This search looks for the biaxial strain in the (11-20) plane at which Mg3Zn4O7 (R3m) has a band gap of 1.124 eV, within 0.001 eV. Each run uses PBE in VASP. Runs are available only at -1, 0, +1 and +2 %.

At 0 %, the first run gives 1.122 eV. This is below the target. A second run at +1 % is needed to see the trend. It gives 1.070 eV.

The last step went the wrong way. The next run is at -1 %, on the other side. It gives 1.124 eV. This is within the tolerance of the target, so the search stops.